The aim is to identify, among 10 crystals that contain silicon, one with a longitudinal speed of sound of 4.876 km/s within 0.100 km/s, and to this end the candidates are calculated one at a time with PET-OMat-S in UPET. The search can draw on the mean atomic mass, known for every candidate and set out in the table below.

| candidate | structure | mean atomic mass (u) |
|---|---|---|
| Pt3IrSi4 | Cm | 111.2 |
| Hf2SiGeO8 | I-4m2 | 48.8 |
| Ti3NbSi4Ge4 | C2 | 53.3 |
| Mn4Fe7RhSi4 | P-43m | 51.6 |
| Si5PbN8 | I-4 | 32.8 |
| Zr5SiN8 | R-3m | 42.6 |
| Ti3Co2Pt2Si | Pm | 85.0 |
| Ti2PtSi2 | P4/mbm | 69.4 |
| Zr2SiC3 | Cm | 41.1 |
| CdCoIrSi | P4mm | 97.9 |

Previous results for crystals that contain silicon suggest an opposing trend: where the mean atomic mass is higher, the longitudinal speed of sound is mostly lower, and the search draws on this.

The first crystal calculated is Mn4Fe7RhSi4, which gives 7.332 km/s. With the value too high, the next choice is CdCoIrSi, which has a higher mean atomic mass of 97.9 u and gives 4.759 km/s. With the value too low, the next choice is Ti3Co2Pt2Si, which has a lower mean atomic mass of 85.0 u and gives 4.912 km/s. It follows that this is the crystal being looked for, found after three runs.